For WTeS (P-6m2), the biaxial strain in the (0001) plane is to be found at which the strain normal to the plane equals 0.5 % within 0.1 %. To this end, a series of calculations is performed in UPET with PET-MAD-S 1.6+D3(BJ). Runs were possible at -2.4, -1.2, +1.2 and +2.4 % only, and the discussion below is confined to these settings.

As a starting point, the calculation at +1.2 % gives −0.4 %. At −2.4 %, the calculation gives 0.9 %. This setting was selected because the preceding value was too low and because a crystal that is stretched in a plane usually gets thinner across it. A straight line through the last two results reaches the target at about −1.3 %. The nearest available setting is −1.2 %, which gives 0.4 %. As this value is within the tolerance of the target, the search is concluded, having required three runs in total.

The runs described above are collected in the table below, in the order in which they were carried out.

| strain (%) | normal strain (%) |
|---|---|
| 1.2 | −0.4 |
| −2.4 | 0.9 |
| −1.2 | 0.4 |